**Searching crystals that contain mercury for a given Debye temperature**

This entry searches 13 crystals that contain mercury for one with a Debye temperature of 167.17 K, within 4.00 K. Each candidate is calculated in turn with SevenNet-l3i5 in SevenNet. The mean nearest-neighbour distance of each candidate comes from earlier calculations and is collected in the following table.

| candidate | mean nearest-neighbour distance (Å) |
|---|---|
| MgHg2Te3 (I-4m2) | 2.8555 |
| HgS (wurtzite) | 2.5997 |
| Zn3HgTe3S (Pmm2) | 2.5557 |
| Hg2SeS (P3m1) | 2.6429 |
| Cd2HgSe2S (I-4m2) | 2.6427 |
| Hg6Se5S (R3) | 2.6646 |
| ZnHgTeSe (R3m) | 2.5944 |
| GaCuHg2S4 (Aem2) | 2.3815 |
| La2HgSnO6 (R-3) | 2.1880 |
| MgZn2Cd2HgO6 (Cm) | 2.0762 |
| Hg5Te4S (R3m) | 2.7937 |
| Be2Hg2SeS3 (P3m1) | 2.3010 |
| Cd4Hg2TeSe5 (P3m1) | 2.7102 |

Earlier results for crystals that contain mercury show that those with a larger mean nearest-neighbour distance mostly have a lower Debye temperature, which helps guide the choice.

The first candidate is Cd4Hg2TeSe5, and its Debye temperature comes out as 150.01 K.

The value falls short, so the search turns to HgS, whose mean nearest-neighbour distance is smaller at 2.5997 Å. Its result is 153.13 K.

A straight line through the last two results puts the target at a mean nearest-neighbour distance of about 2.1025 Å. Of the candidates left, MgZn2Cd2HgO6 comes nearest, at 2.0762 Å, and gives 272.02 K.

From a straight line through the last two points, the target corresponds to a mean nearest-neighbour distance of roughly 2.5379 Å. Among the remaining crystals, Zn3HgTe3S with 2.5557 Å comes closest. It gives 189.41 K.

That is too high, so the next candidate has a larger mean nearest-neighbour distance: ZnHgTeSe, with 2.5944 Å. It gives 163.60 K.

The result falls within the tolerance, so this crystal is the answer and no more candidates need checking.